Using BLYP in Quantum ESPRESSO, I searched for the pressure that gives TiH2 (fluorite) a mean nearest-neighbour distance of 1.9301 Å, within 0.0010 Å. Runs were possible only at 0, 1.5, 3 and 4.5 GPa, so the answer is limited to these settings.

The run at 0 GPa comes first and gives 1.9374 Å. The last result was too high. Since pressure usually brings the atoms closer together, the target lies toward 1.5 GPa, and that run gave 1.9300 Å.

The run at 1.5 GPa gives 1.9300 Å and meets the target of 1.9301 Å, after two runs in all. Between the runs, interpolation gives about 1.48 GPa for exactly 1.9301 Å.